**Searching films with (010) faces for a target electron affinity**

Which of 8 films with (010) faces has an electron affinity of 3.27 eV, within 0.04 eV? We calculate the electron affinity one candidate at a time with optB88-vdW in VASP 6.6.1. We relax the crystal structures with PBEsol before these calculations.

The following table gives the band gap of the candidates, taken from earlier calculations.

```json
[
  {"candidate": "Ge5Te2Se2S(010)", "crystal structure": "Cm", "film": "4.0 Å", "band gap (eV)": 1.4},
  {"candidate": "GeSnTeSe(010)", "crystal structure": "R3m", "film": "6.3 Å", "band gap (eV)": 0.4},
  {"candidate": "AlGa2As3(010)", "crystal structure": "Imm2", "film": "18.1 Å", "band gap (eV)": 0.9},
  {"candidate": "Sn2TeS(010)", "crystal structure": "Cm", "film": "8.5 Å", "band gap (eV)": 0.7},
  {"candidate": "In3As2P(010)", "crystal structure": "Imm2", "film": "12.8 Å", "band gap (eV)": 0.7},
  {"candidate": "Al2In3SbAs4(010)", "crystal structure": "Cm", "film": "8.5 Å", "band gap (eV)": 1.1},
  {"candidate": "Sc2InN3(010)", "crystal structure": "Immm", "film": "9.1 Å", "band gap (eV)": 1.2},
  {"candidate": "AlBN2(010)", "crystal structure": "Cm", "film": "5.4 Å", "band gap (eV)": 2.1}
]
```

Earlier results for films with (010) faces show that those with a larger band gap mostly have a smaller electron affinity. We use this to guide the choice.

1. We begin with Sn2TeS(010) and obtain an electron affinity of 4.05 eV.
2. We need a lower result, so we take Ge5Te2Se2S(010), with a larger band gap of 1.4 eV. The calculation gives 3.83 eV.
3. The result is too high. Next comes AlBN2(010), whose band gap is larger at 2.1 eV, and it yields 3.29 eV.

This crystal matches the target of 3.27 eV, and the search ends.